**The density of SrF2 (fluorite) as a function of biaxial strain in the (110) plane**

The question for SrF2 (fluorite) is at which biaxial strain in the (110) plane its density reaches 4.28 g/cm³, within 0.01 g/cm³. We answer it with AM05 calculations in Quantum ESPRESSO. Runs exist for -1.2, 0, +1.2 and +2.4 % and for no other settings, so the question has to be answered on this grid.

At +2.4 %, the starting point, the result is 4.16 g/cm³.

Our current result is too low. We know from physics that stretching a crystal usually lowers its density. This points to 0 % as the next setting, and the calculation gives 4.28 g/cm³. This is within the tolerance of the target, so the search ends here.